To find which of 12 films with (11-20) faces that contain germanium reaches an electron affinity of 3.1 eV within 0.1 eV, the candidates are calculated one by one with PBE in Quantum ESPRESSO.

For each candidate, the band gap is already known from earlier calculations and is given in the following table.

```json
[
  {"candidate": "SiGe3(11-20)", "crystal structure": "P3m1", "film": "6.0 Å, H-capped", "band gap (eV)": 1.90},
  {"candidate": "Ge2SnPb(11-20)", "crystal structure": "P3m1", "film": "8.9 Å", "band gap (eV)": 0.16},
  {"candidate": "GeSnTeSe(11-20)", "crystal structure": "R3m", "film": "4.2 Å", "band gap (eV)": 1.01},
  {"candidate": "HgGeAsN(11-20)", "crystal structure": "P3m1", "film": "3.9 Å", "band gap (eV)": 1.59},
  {"candidate": "CsGeCl3(11-20)", "crystal structure": "R3m", "film": "3.9 Å", "band gap (eV)": 3.52},
  {"candidate": "RbKGeF6(11-20)", "crystal structure": "P3m1", "film": "5.9 Å", "band gap (eV)": 5.46},
  {"candidate": "ZnGeO3(11-20)", "crystal structure": "R3c", "film": "7.6 Å", "band gap (eV)": 1.54},
  {"candidate": "Ge2SnTeSe2(11-20)", "crystal structure": "P3m1", "film": "8.3 Å", "band gap (eV)": 0.80},
  {"candidate": "CdGeN2(11-20)", "crystal structure": "R3m", "film": "8.4 Å", "band gap (eV)": 0.20},
  {"candidate": "Ge2SnTe3(11-20)", "crystal structure": "–", "film": "13 Å, Sn at the surface", "band gap (eV)": 0.20},
  {"candidate": "Si2GeC(11-20)", "crystal structure": "P3m1", "film": "7.0 Å", "band gap (eV)": 0.25},
  {"candidate": "Si2Ge3Sn(11-20)", "crystal structure": "P3m1", "film": "8.2 Å, H-capped", "band gap (eV)": 1.08}
]
```

As earlier results for films with (11-20) faces that contain germanium show, those with a larger band gap tend to have a smaller electron affinity, which serves as a guide in choosing candidates.

With ZnGeO3(11-20) as the first candidate, the result is 5.6 eV. To bring the value down, the next candidate is RbKGeF6(11-20), whose band gap is larger at 5.46 eV. The result is 2.0 eV. With the value too low, CsGeCl3(11-20) follows, having a smaller band gap of 3.52 eV. It gives 2.4 eV. Next comes SiGe3(11-20), chosen for its smaller band gap of 1.90 eV because the last result was too low, and it yields 3.1 eV. This crystal is therefore the one that was sought.